Calculations with PBEsol, run in VASP 6.6.1, are used to find the pressure that gives Al2B2SbN3 (Amm2) a mean nearest-neighbour distance of 1.647 Å within 0.001 Å. The runs are restricted to the settings 0, 2, 4, 6 and 8 GPa. Intermediate values cannot be computed.

The initial run at 0 GPa gives a value of 1.661 Å. As pressure usually brings the atoms closer together, and the present result is too high, the setting 4 GPa lies on the appropriate side. Its run gives 1.647 Å. This value meets the tolerance, and no further runs are needed.